Tuning the volume per atom of Cu3Ir (Cmmm) by pressure

For Cu3Ir (Cmmm), the pressure is sought at which the volume per atom equals 12.676 Å³ within a tolerance of 0.040 Å³. The volume per atom is calculated with PET-MAD-S 1.6 using UPET 0.3.1. Calculations are available only at 0, 4, 8 and 12 GPa.

A first calculation at 12 GPa yields 11.919 Å³.

The value obtained so far is too low. Since pressure lowers the volume per atom, the next setting is 8 GPa, which gives 12.144 Å³.

A linear estimate from the last two runs places the target at about -1.5 GPa. The run is made at 0 GPa, the nearest available setting, and gives 12.687 Å³.

With this result inside the tolerance, the search is complete after three runs.